### Finding the biaxial strain in the (001) plane that gives InWO4 (Cmmm) the wanted density

For InWO4 (Cmmm), I look for the biaxial strain in the (001) plane that brings the density to 8.254 g/cm³, with a tolerance of 0.010 g/cm³. Each run is a PBEsol calculation in the unnamed code. The settings at which I am able to carry out runs are 0, +1, +2 and +3 %.

My first run is at 0 %. The result is 8.341 g/cm³. My result is too high at this point. Since stretching a crystal usually lowers its density, the next setting should be +1 %. It gives 8.252 g/cm³. The result is close enough to the target, so I end the search after two runs.